Using PBEsol in VASP, we look for the biaxial strain in the (0001) plane that brings the band gap of NaBeSb (P6_3/mmc) to 0.722 eV, within 0.010 eV. Here the calculation accepts only a few settings, namely -2.4, -1.6, -0.8 and 0 %.

The first run, at 0 %, gives 0.852 eV. Our first choice is the setting at one end of the range, and the result is too high. Only one side is left to search. We continue with -0.8 %, which gives 0.790 eV. A linear estimate from the last two runs points to about -1.68 %. We run at -1.6 %, the closest setting we have, and get 0.726 eV. This result meets the target within the tolerance, and the search ends.